### Matching a required defect formation energy within aluminium vacancies

I am looking for a crystal among 10 aluminium vacancies whose defect formation energy is 9.27 eV, give or take 0.40 eV. Each candidate is calculated separately with PBEsol in Quantum ESPRESSO. The candidates and their outward shifts of the neighbours, taken from earlier calculations, are listed below.

| candidate | crystal structure | defect | mean outward shift of neighbours (Å) |
|---|---|---|---|
| Al3Ga2InN6 | Cm | Al vacancy (site 2 of 3), cell of 35 atoms | 0.228 |
| Al3Pd2 | P-3m1 | Al vacancy (11-fold site), cell of 29 atoms | -0.029 |
| Al2O3 | R-3 | Al vacancy (site 3 of 3), cell of 39 atoms | 0.133 |
| YScAl4N6 | Cm | Al vacancy (site 2 of 2), cell of 35 atoms | 0.270 |
| BaAlBO3F2 | P-62c | Al vacancy, cell of 47 atoms | 0.245 |
| Al3NO3 | R-3m | Al vacancy (next to 1 N and 3 O), cell of 27 atoms | 0.122 |
| SrAl2B2O7 | R32 | Al vacancy, cell of 35 atoms | 0.239 |
| Al3CoCu2 | P4/mmm | Al vacancy (next to 6 Al and 8 Cu), cell of 23 atoms | -0.080 |
| Al4Ga2As5P | Cm | Al vacancy (site 4 of 4), cell of 35 atoms | -0.187 |
| Zr4Al2CN | P-3m1 | Al vacancy, cell of 31 atoms | -0.011 |

My choice follows a trend from earlier results for aluminium vacancies: a larger outward shift of the neighbours mostly means a higher defect formation energy. Starting with the Al vacancy in Al3Pd2, I obtain a defect formation energy of 1.32 eV. That is too low, so the next candidate should have a larger outward shift of the neighbours. I chose the Al vacancy in BaAlBO3F2, whose outward shift of the neighbours is 0.245 Å. It gives 12.51 eV. The straight line through the last two results meets the target near an outward shift of the neighbours of 0.166 Å, so I ran the Al vacancy in Al2O3, whose outward shift of the neighbours of 0.133 Å is the closest left. It gives 3.74 eV. A straight line through the last two points gives a target outward shift of the neighbours of roughly 0.204 Å. Among those left, the Al vacancy in Al3Ga2InN6 is closest at 0.228 Å, and its result is 9.30 eV. The result meets the target value 9.27 eV, so this is the crystal I was looking for.